The question was at which share of Cr replaced by Mo the maximum zone-centre vibration frequency of Cr (bcc) reached 215.83 cm⁻¹, within 4.00 cm⁻¹. We answered it with PBEsol calculations in VASP 6.6.1. We could run the calculations at 0, 25, 50, 75 and 100 % and at no other settings.

The first run was at 75 %. It gave 243.03 cm⁻¹. This was too high. With one run only, the direction was unknown. A run at 25 % gave 276.80 cm⁻¹. We had gone the wrong way. We turned back and ran at 100 %. It gave 214.70 cm⁻¹. That fell within the tolerance. No further run was needed.

The runs were as follows, in order.

```
share replaced (%),max. vibration at Γ (cm⁻¹)
75,243.03
25,276.80
100,214.70
```